## Matching a desired density of states near the Fermi level within a set of crystals that contain tungsten

In this example we ask which of 13 crystals that contain tungsten has a density of states near the Fermi level of 0.47 states/eV per atom, within 0.02 states/eV per atom. The density of states near the Fermi level is calculated for one candidate at a time, using revTPSS in VASP. The crystal structures used here had previously been relaxed with r2SCAN.

To guide the search we use the mean atomic mass, which is known for each candidate and shown in the following table.

| candidate | mean atomic mass (u) |
|---|---|
| Nb3WMo2C3 (P3m1) | 76.72 |
| TaWMoN3 (Amm2) | 83.79 |
| HfWO4 (P4/mmm) | 71.05 |
| TaRe2WP4 (Amm2) | 107.64 |
| TaWMoP3 (Amm2) | 92.28 |
| WMoO6 (P4/mmm) | 46.97 |
| Pt2WMo (Pm) | 167.49 |
| WMoO5 (Amm2) | 51.40 |
| TaWMoAs3 (Amm2) | 114.25 |
| NbWSiGe (Pmm2) | 94.37 |
| TaNb2WP4 (Amm2) | 84.31 |
| WO2 (I4_1/amd) | 71.95 |
| WSiC2 (P3m1) | 58.99 |

It helps to know a trend seen in earlier results for crystals that contain tungsten: a higher mean atomic mass usually comes with a higher density of states near the Fermi level. We rely on this trend when picking candidates. Our starting candidate is WO2, whose density of states near the Fermi level is found to be 0.29 states/eV per atom. This is too low, so we next choose a crystal with a higher mean atomic mass: TaRe2WP4, whose mean atomic mass is 107.64 u. It gives 0.49 states/eV per atom. This is the crystal we were looking for, and the search ends here after two runs.